Among 9 crystals that contain mercury, I search for a mean nearest-neighbour distance of 2.65 Å within 0.01 Å, using r2SCAN+rVV10 in the unnamed code for one candidate after another. Below, the candidates are listed with their known mean atomic mass.

| candidate | mean atomic mass (u) |
|---|---|
| Hg2Pb2SeS3 (R3m) | 123.84 |
| Zn2HgTe3 (P1) | 119.02 |
| HgPbS2 (P-6m2) | 117.98 |
| Hg3TeS2 (I4/mmm) | 132.25 |
| ZnHgI4 (P-4m2) | 128.93 |
| HgP4 (P2_1/c) | 64.90 |
| HgSe (P3_221) | 139.78 |
| ZnCd2Hg3Te3S3 (Cm) | 114.25 |
| HgPbSe2 (P3m1) | 141.43 |

I chose candidates with this in mind: among crystals that contain mercury, earlier results show that the mean nearest-neighbour distance is mostly larger where the mean atomic mass is higher.

Starting with HgPbS2, I obtain a mean nearest-neighbour distance of 2.57 Å. To bring the value up, I pick ZnHgI4, with a higher mean atomic mass (128.93 u), and get 2.72 Å. A linear estimate gives a mean atomic mass of about 123.82 u. The nearest remaining candidate is Hg2Pb2SeS3 with 123.84 u, and its result is 2.65 Å. This crystal meets the target of 2.65 Å, which ends the search.